Among 10 crystals of space group P4/mmm, one with a net spin moment per atom of 0.59 μB, within 0.06 μB, was sought by calculating candidates in sequence with GPAW 26.7.0 and RPBE. All structures had first been relaxed using PBEsol.

The table below lists the density of states near the Fermi level of each candidate, taken from earlier calculations.

| candidate | DOS within 0.2 eV of the Fermi level (states/eV per atom) |
|---|---|
| FeCu | 0.971 |
| ScInCo6N2 | 0.569 |
| FePd | 0.612 |
| BaMnAu2 | 0.653 |
| ZnCo2Sn | 0.584 |
| FeNi | 0.608 |
| La2VAlO6 | 0.216 |
| BaYMn2O5 | 0.264 |
| InCo6BiN2 | 0.718 |
| Al2CoPt | 0.311 |

Earlier results for crystals of space group P4/mmm show that those with a higher density of states near the Fermi level mostly have a larger net spin moment per atom, and I used this to guide the choice.

A first calculation for FeCu gave 1.27 μB. The value was too high. InCo6BiN2 has a lower density of states near the Fermi level (0.718 states/eV per atom) and gave 0.56 μB. With this result inside the tolerance, this crystal is the one sought, found after two runs.